**Ga3P2N (Cmc2_1): setting the density by share of P replaced by As**

The question is which share of P replaced by As brings the density of Ga3P2N (Cmc2_1) to 5.304 g/cm³, within 0.050 g/cm³. Calculations with PET-OMat-S in UPET 0.3.1 answer it. Runs are possible only at 0, 25, 50, 75 and 100 %.

Run one is at 0 %. It gives 4.562 g/cm³. The first setting lay at the edge of the range. The resulting value was too low. The search could only continue in one direction. It continued with 25 %. The value there is 4.813 g/cm³.

The linear estimate from the last two runs is about 74 %. The closest setting on offer is 75 %. The result is 5.273 g/cm³. This is close enough to 5.304 g/cm³. The search is complete.